Problem: at which strain along [11-20] under uniaxial stress does the density of NiCu9 (P-6m2) reach 8.911 g/cm³, within 0.006 g/cm³? Calculations with EAM in LAMMPS answer this. The calculations are restricted to the settings -2, -1, 0, +1 and +2 %.

A first calculation at −1 % returns 8.881 g/cm³. The value so far is too low. Since stretching a crystal usually lowers its density, the next run uses −2 %. It gives 8.914 g/cm³. This meets the target 8.911 g/cm³ within the tolerance. The search ends, having taken two runs. An exact value of 8.911 g/cm³ corresponds, by interpolation, to about −1.91 %.